Matching a target band gap of Al2Ga2BP5 (R3m) through adjustment of the strain along [11-20] under uniaxial stress

At which strain along [11-20] under uniaxial stress does the band gap of Al2Ga2BP5 (R3m) come to 0.74 eV, within a tolerance of 0.01 eV? Calculations with PBE, carried out in Quantum ESPRESSO, are used to answer this. Runs were possible at -4.5, -3, -1.5 and 0 % only, and the discussion below is confined to these settings.

As a starting point, the calculation at -4.5 % gives 0.56 eV. An extreme setting was chosen for the first run, and the result falls short of the target. Consequently the search is confined to one side of the range. The next run, at -1.5 %, returns 0.74 eV. The result agrees with the target of 0.74 eV to within the tolerance, so no further runs are required.